Which of 10 point defects in crystals that contain oxygen has a maximum gap near the Fermi level of 1.230 eV, within 0.090 eV? The maximum gap near the Fermi level is calculated with PBE in CP2K, one candidate at a time.

The table below lists the change in volume per atom of each candidate, taken from earlier calculations.

```
candidate	crystal structure	defect	change in volume (%)
BaZrO3	P4/mmm	16.7% Cl, +1.5% biaxial strain in the (001) plane	3.57
WO3	P4/nmm	12.5% Nb	1.48
Ba3Zr2O7	I4/mmm	14.3% As	14.29
Sr2CaO3	P-3m1	8.33% N, −2.4% biaxial strain in the (0001) plane	0.75
BaTiO3	Amm2	16.7% Ni	-1.45
K2NbSbO6	Fm-3m	Sn-doped, cell of 40 atoms	1.42
YTaO4	P2_1	Hf-doped, cell of 24 atoms	-2.05
LaCuSO	P4/nmm	12.5% As	1.22
SiGeO4	Cmmm	Sb-doped, +1% biaxial strain in the (001) plane, cell of 24 atoms	5.16
Y2TaNbO8	C2	6.25% N	0.58
```

In earlier results for point defects in crystals that contain oxygen, crystals with a larger change in volume per atom mostly show a smaller maximum gap near the Fermi level, and the candidates are chosen accordingly.

Starting with BaTiO3 with 16.7% Ni, the maximum gap near the Fermi level comes out as 1.426 eV. Since the result is too high, Sr2CaO3 with 8.33% N is chosen for its larger change in volume per atom (0.75 %). It gives 2.397 eV. The result for Sr2CaO3 with 8.33% N moved away from the target, against the rule of thumb, so change in volume per atom is not all that counts. The search goes on. BaZrO3 with 16.7% Cl follows, as its change in volume per atom of 3.57 % is larger and the last result was too high. The result is 2.952 eV. BaZrO3 with 16.7% Cl moved the result away from the target. Change in volume per atom is evidently not the only factor, and the search continues. Ba3Zr2O7 with 14.3% As follows, as its change in volume per atom of 14.29 % is larger and the last result was too high. The result is 1.242 eV. Here the result falls within the tolerance, identifying this crystal as the one looked for.